Setting the minimum optical phonon frequency of SiGe3 (P2_1/m) by adjusting the biaxial strain in the (001) plane

At what biaxial strain in the (001) plane does SiGe3 (P2_1/m) get a minimum optical phonon frequency of 68.6 cm⁻¹, within 0.8 cm⁻¹? Calculations with r2SCAN in VASP answer that. Keep in mind that calculations could only be done for -2, -1, 0, +1 and +2 %.

Starting at 0 %, the result is 60.5 cm⁻¹.

To see which way to go from a value that is too low, a second run at −2 % is needed. It gives 42.9 cm⁻¹.

Drawing a straight line through the last two points puts the target near +0.9 %. At +1 %, the closest setting available, the result is 66.7 cm⁻¹.

Continuing in the same direction to +2 % gives 68.8 cm⁻¹.

That matches 68.6 cm⁻¹ within tolerance, so the search is done.